**A target band gap among crystals that contain oxygen**

The search covers 11 crystals that contain oxygen. Target: a band gap of 3.33 eV, within 0.20 eV. Each candidate is calculated in turn, with PW91 in GPAW. All crystal structures come from an earlier relaxation with PBEsol.

Below, each candidate appears with its known mean atomic mass.

| candidate | structure | mean atomic mass (u) |
|---|---|---|
| YAlO3 | R-3c | 33 |
| SiO2 | P4_32_12 | 20 |
| ZnSi2GeO6 | R3 | 29 |
| RuBiO3 | R3c | 72 |
| NaTi2BiO6 | R3 | 42 |
| HfTiW2N4O4 | Cm | 60 |
| MgCu3O4 | P3m1 | 35 |
| NbSi2BiO8 | I-4m2 | 41 |
| MgZn3O4 | Cm | 36 |
| SiSnC2O8 | Imm2 | 25 |
| ZrTiPb2O6 | Pmm2 | 65 |

Earlier results for crystals that contain oxygen show a trend. Those with a higher mean atomic mass mostly have a smaller band gap. This guides the choice. MgZn3O4 is calculated first. It gives 1.37 eV. Too low. SiO2, with a lower mean atomic mass of 20 u, comes next. It yields 6.12 eV. A straight line through the last two results puts the target at a mean atomic mass of about 29 u. Of the remaining candidates, ZnSi2GeO6 comes nearest, at 29 u. It gives 3.21 eV. This crystal fits the requirement. No further candidates are needed.